# Search over biaxial strain in its plane for a target minimum direct gap of W3MoSe8 (single layer)

At which biaxial strain in its plane does the minimum direct gap of W3MoSe8 (single layer) come to 1.482 eV, to within 0.020 eV? Calculations with r2SCAN in VASP are used to find out. Settings other than 0, +1, +2 and +3 % cannot be run.

A first calculation at 0 % yields 1.590 eV.

Starting from an end setting gave a result that is too high. The search therefore proceeds in the one direction left open, to +2 %, where the result is 1.383 eV.

A linear estimate from the last two points puts the target near +1.0 %. The run at +1 %, the closest available setting, gives 1.484 eV.

The deviation from the target is within the tolerance, which ends the search.